### A screen of crystals of space group R3 by band gap

The question here is which of 15 crystals of space group R3 reaches a band gap of 5.0 eV, give or take 0.1 eV. We calculated the band gap one candidate at a time, using HSE03 in VASP. Before these calculations, the crystal structures had been relaxed with PBEsol.

For every candidate the mean atomic mass is already known, and we list it here.

| candidate | mean atomic mass (u) |
|---|---|
| LaFeSb2O6 | 53.43 |
| ScAlGa2O6 | 30.74 |
| Na4I3BrO12 | 37.23 |
| Sc3AlO6 | 25.78 |
| ScAl3O6 | 22.19 |
| Mg2VBO6 | 20.64 |
| ScAlIn2O6 | 39.76 |
| HfZnCdSnO6 | 57.10 |
| VCd2BO6 | 38.26 |
| Y2ScAlO6 | 34.57 |
| Mg2HfSnO6 | 44.18 |
| MnCdAg2Cl6 | 59.58 |
| Lu2AlGaO6 | 54.26 |
| MgHfZnSnO6 | 48.29 |
| Sr2CaGa3Si3H3 | 42.65 |

For crystals of space group R3, a higher mean atomic mass usually goes along with a smaller band gap, based on earlier results. This helped us choose the next candidate.

For ScAlIn2O6, our first candidate, we get a band gap of 4.1 eV. Since this is too low, the next candidate should have a lower mean atomic mass. We chose Y2ScAlO6 (34.57 u) and got 6.0 eV. Drawing a straight line through the two latest results, we expect the target near a mean atomic mass of 37.30 u. The closest remaining candidate is Na4I3BrO12 at 37.23 u, which gives 5.0 eV. So this is the crystal we were looking for.